### Searching crystals with the wurtzite structure for a given basal-plane lattice thermal conductivity at 300 K

Problem: find a crystal among 13 crystals with the wurtzite structure with a basal-plane lattice thermal conductivity at 300 K of 67.2 W/(m K), within 10.0 W/(m K). Method: calculate the basal-plane lattice thermal conductivity at 300 K with PET-OMat-S in UPET 0.3.1, candidate by candidate. The mean atomic mass of every candidate is already known and is listed below.

| candidate | mean atomic mass (u) |
|---|---|
| MgTe | 76 |
| GaAs | 72 |
| GaSb | 96 |
| BeTe | 68 |
| InAs | 95 |
| ZnO | 41 |
| BeS | 21 |
| SiC | 20 |
| CdSe | 96 |
| InN | 64 |
| ZnTe | 96 |
| MgS | 28 |
| BP | 21 |

Among crystals with the wurtzite structure, a higher mean atomic mass mostly goes with a lower basal-plane lattice thermal conductivity at 300 K, according to earlier results. We use this to choose the next candidate.

The first candidate is GaSb, with a basal-plane lattice thermal conductivity at 300 K of 17.2 W/(m K).

The result is below the target. We therefore turn to a crystal with a lower mean atomic mass, namely MgTe (76 u), and obtain 11.2 W/(m K).

Contrary to expectation, the result for MgTe lies further from the target. The mean atomic mass is only a rough guide, and we continue. Since the value is too low, we choose InN, whose mean atomic mass is lower, at 64 u. Its result is 107.2 W/(m K).

A linear estimate based on the last two results points to a mean atomic mass of about 69 u. We take BeTe, whose mean atomic mass of 68 u is closest among those left, and get 61.6 W/(m K).

This crystal meets the target of 67.2 W/(m K) within the tolerance, so it is the one we wanted.